This section looks for the biaxial strain in the (0001) plane that brings the minimum direct gap of GaAlN2 (P3m1) to 2.89 eV within 0.01 eV. Each run is a WC calculation in PySCF. The crystal structures had been relaxed with PBEsol before these calculations. Runs can only be done at the following settings: -3, -1.5, 0, +1.5 and +3 %.

Starting at +1.5 %, we obtain 2.68 eV. We are below the target and do not yet know which way to go, so we also run at 0 %. That gives 2.83 eV. The direction was right but the step was too small. Going on to -1.5 %, we get 2.89 eV. This value is close enough to the target, and we stop after three runs.